## CdPb3Te3Se (Pmmm): the share of Pb replaced by Sn at which a target mean nearest-neighbour distance is reached

For CdPb3Te3Se (Pmmm), the share of Pb replaced by Sn is to be found at which the mean nearest-neighbour distance comes to 3.024 Å, with a tolerance of 0.002 Å. The runs are done with PBEsol in VASP 6.6.1. Runs can be performed at the following settings only: 0, 16.7, 66.7, 83.3 and 100 %.

The search is started at 0 %, where 3.059 Å results. Too high a value was returned by the first run, made at an extreme setting. This left settings on a single side, of which 16.7 % was taken next. It gave 3.058 Å. Since the last step was in the right direction but too small, 66.7 % is calculated next, yielding 3.025 Å. The target of 3.024 Å is reached within the tolerance. No further settings were tried.